The search concerns 9 crystals that contain silicon, and the goal is a minimum direct gap of 4.99 eV, within 0.08 eV. With revPBE in Quantum ESPRESSO, the candidates are calculated one at a time. Earlier calculations give the formation energy of each candidate, as listed in the following table.

| candidate | structure | formation energy (eV/atom) |
|---|---|---|
| TiSiO4 | I-4 | −2.8360 |
| SiGeO4 | I-4 | −2.0977 |
| MgSiN2 | Pna2_1 | −1.0435 |
| SiO2 | P4_12_12 | −2.6981 |
| MgSiN2 | R-3m | −0.7370 |
| SiO2 | P6_222 | −2.6816 |
| SiO2 | rutile | −2.4142 |
| SiGe3 | P-4m2 | 0.0191 |
| MgSiN2 | I-42d | −1.0135 |

Previous results for crystals that contain silicon indicate that a higher formation energy mostly comes with a smaller minimum direct gap. Candidates are chosen with this in mind.

Calculated first, SiO2 (P6_222) has a minimum direct gap of 5.94 eV. The result lies above the target. The next candidate therefore has a higher formation energy, namely SiGeO4 at −2.0977 eV/atom, and gives 4.70 eV. The linear estimate from the last two results is a formation energy of about −2.2343 eV/atom. Closest to this among those left is SiO2 (rutile) at −2.4142 eV/atom, giving 5.00 eV. Here the target of 4.99 eV is met, and the crystal in question has been found after three runs.